Among 14 crystals of space group P6_3/mmc, one with an elastic constant C11 of 168 GPa within 10 GPa is sought. PBE calculations in VASP, one candidate at a time.

Each candidate's mean nearest-neighbour distance is already known from earlier calculations:

\begin{tabular}{lr}
\hline
candidate & mean nearest-neighbour distance (Å) \\
\hline
Li3Bi & 2.76 \\
K3Bi & 3.63 \\
LiAlC & 2.20 \\
BaLiPdH3 & 2.04 \\
CsHgSb & 3.29 \\
NbMoN2 & 2.18 \\
KLiS & 2.73 \\
Sn & 2.87 \\
K3P & 3.32 \\
K3As & 3.40 \\
K3Sb & 3.57 \\
LiBeSb & 2.62 \\
NaNbS2 & 2.59 \\
GaCuO2 & 1.91 \\
\hline
\end{tabular}

For crystals of space group P6_3/mmc, earlier results link a larger mean nearest-neighbour distance mostly to a lower elastic constant C11. The choice of candidates follows this.

K3P first. Its elastic constant C11 comes out as 23 GPa.

Below the target, so a smaller mean nearest-neighbour distance is tried next. KLiS, at 2.73 Å, gives 64 GPa.

Since the target is undershot, the next candidate is NbMoN2, whose mean nearest-neighbour distance is smaller at 2.18 Å, and it returns 577 GPa.

The last two results, joined linearly, point to a mean nearest-neighbour distance of about 2.62 Å. Of those left, LiBeSb is closest (2.62 Å). Result 144 GPa.

Linear estimate: mean nearest-neighbour distance of about 2.60 Å. Closest remaining candidate NaNbS2 (2.59 Å) gives 162 GPa.

Match found after five runs: this crystal meets 168 GPa within tolerance.